# A chosen band gap for ZrHfS4 (single layer), reached by varying the biaxial strain in its plane

The question is at what biaxial strain in its plane the band gap of ZrHfS4 (single layer) equals 1.93 eV, give or take 0.02 eV. Each run is an r2SCAN calculation in GPAW. The choice is limited to 0, +1.5, +3 and +6 %. Settings in between can't be run.

The first run, at +3 %, gives 1.89 eV. The value is below the target. To see which way the setting acts, we try +6 % and get 1.94 eV. That matches 1.93 eV within the tolerance, so no more runs are needed.